Target: volume per atom of Tl2OsBr3Cl3 (Fmm2) equal to 26.81 Å³, tolerance 0.05 Å³. Variable: biaxial strain in the (001) plane. Method: PBEsol. Program: GPAW 26.7.0. Runs are available only at the following settings: 0, +1.2, +2.4 and +3.6 %.

The first run is made at +2.4 % and gives 27.16 Å³. The current result is too high. It is known that stretching a crystal usually gives it more volume. Accordingly, 0 % is chosen next. Result: 26.67 Å³.

A straight line through the last two runs reaches the target at about +0.7 %. The nearest available setting is +1.2 %, which gives 26.93 Å³. Between 0 % and +1.2 %, two neighbouring settings, the computed value passes through the target of 26.81 Å³. Neither run lies within the tolerance, however. The nearest value, 26.93 Å³, belongs to +1.2 %. A linear fit through both results reaches the target at about +0.6 %.